Rh3Te4 (C2/m): reaching a set density by adjusting share of Rh replaced by Ni

My target is a density of 9.1 g/cm³ for Rh3Te4 (C2/m), with a tolerance of 0.1 g/cm³. I vary the share of Rh replaced by Ni and calculate each setting with PBEsol in VASP 6.6.1. For this question I am limited to the settings 0, 33.3, 66.7 and 100 %, and I cannot place runs between them.

At 66.7 % I get 8.6 g/cm³. The value is below the target, and with a single point I cannot tell which way to move. I tried 100 % next and got 8.3 g/cm³.

Fitting a line to the last two runs puts the target at about 11 %, so I went to 0 % as the nearest setting. It gives 9.1 g/cm³. This meets the target within the tolerance, so I concluded the search after three runs.